We want to know at which thickness of a film with (100) faces the band gap of Sc3AlN4 (I4/mmm) reaches 1.00 eV, within 0.02 eV. We answer this with r2SCAN calculations in VASP 6.6.1. All calculations start from structures previously relaxed with PBEsol. Runs are available at 4.4, 6.6, 8.8 and 11 Å and at no other settings.

The search opens with a run at 4.4 Å, which gives 1.32 eV.
With the first run at a limit of the range and its value too high, the remaining choices all lie on one side. The run at 6.6 Å yields 0.99 eV.
The result is close enough to the target of 1.00 eV, and no further runs are needed.